**What pressure brings the lattice parameter a of Ir (fcc) to a target value**

To find the pressure at which the lattice parameter a of Ir (fcc) comes to 3.8637 Å (within 0.0020 Å), I ran PBE calculations in SIESTA. The available runs are at 0, 2.5, 5 and 10 GPa, and computing at any other setting was not possible.

The first run, at 0 GPa, gives 3.8743 Å.

The value so far is too high. Since pressure usually shortens the lattice parameters, the next setting to try is 2.5 GPa, which gave 3.8645 Å. That is within tolerance of the target, so the search stops here.